Biaxial strain in the (001) plane needed for a chosen band gap in WMoO6 (Pm)

Question: at which biaxial strain in the (001) plane does the band gap of WMoO6 (Pm) come to 1.665 eV, within 0.040 eV? I answer it with rVV10 calculations in VASP 6.6.1. My choice is limited to -3, -1.5, 0, +1.5 and +3 %.

I start at 0 %. It gives 1.447 eV. That is below the target. I cannot yet tell the direction, so I run -3 % as well. Result: 0.991 eV.

From a straight line through the last two runs: about +1.4 %. Next run at +1.5 %, the closest I can use. Result: 1.658 eV. That meets the target of 1.665 eV, and I end the search.